Runs with PET-OMat-S in UPET 0.3.1 are to find the pressure at which the density of Cr2FeS4 (spinel) is 4.091 g/cm³, within 0.030 g/cm³. The settings are limited to 0, 2, 4 and 8 GPa.

Start at 0 GPa, giving 3.857 g/cm³.

Pressure raises the density. With the value too low, this points to 4 GPa, which gives 4.103 g/cm³. This lies within tolerance. No further runs are needed.